Calculations with SevenNet-0 in SevenNet 0.13.0 were used to establish at which strain along [010] under uniaxial stress the volume per atom of Ga3InO6 (Cm) comes to 11.958 Å³, with a tolerance of 0.005 Å³. No settings other than 0, +0.75, +1.5 and +2.25 % are accessible in the calculations.

The first setting tested was 0 %, giving 11.894 Å³. Because stretching a crystal usually gives it more volume, a result that is too low indicates on which side the next setting lies. +0.75 % was therefore run, giving 11.927 Å³. A straight line through the last two runs reaches the target at about +1.45 %. The nearest available setting, +1.5 %, gave 11.959 Å³. The target of 11.958 Å³ is thereby met within the tolerance, and the search was stopped.